## Finding the pressure at which Ga5Sb2As3 (R3m) reaches a set lattice parameter a

Using PET-OMAD-S in UPET, I search for the pressure that gives Ga5Sb2As3 (R3m) a lattice parameter a of 4.0647 Å, with a tolerance of 0.0080 Å. The workflow only runs at a fixed set of settings, so I can choose among 0, 2, 4 and 6 GPa and no other values.

At 4 GPa, the first calculation yields 4.0425 Å.

At this point the result was too low. It is known that pressure usually shortens the lattice parameters, so the next run used 0 GPa and gave 4.1301 Å.

The results at 0 GPa and 4 GPa bracket the target. A run at 2 GPa, in between, gives 4.0832 Å.

This search found no setting within the tolerance. The target, 4.0647 Å, lies between the results of the neighbours 2 GPa and 4 GPa. I keep 2 GPa as the closest, with 4.0832 Å, and a linear estimate between the two gives about 2.9 GPa.